At which share of Se replaced by S does the mean nearest-neighbour distance of Ge2Sn2TeSe3 (Pm) reach 2.688 Å, within 0.005 Å? This section answers the question with rev-vdW-DF2 calculations in VASP. Calculations are available only at 0, 33.3, 66.7 and 100 %.

At 100 %, the starting point, the value is 2.585 Å.
A value that is too low at the extreme setting of the range leaves only one direction open. The search continued with 66.7 % and obtained 2.594 Å.
The result approached the target but did not reach it. A further step to 0 % gives 2.691 Å.
The value falls within the tolerance, which ends the search after three runs.
The runs, interpolated, suggest that exactly 2.688 Å corresponds to about 2.1 %.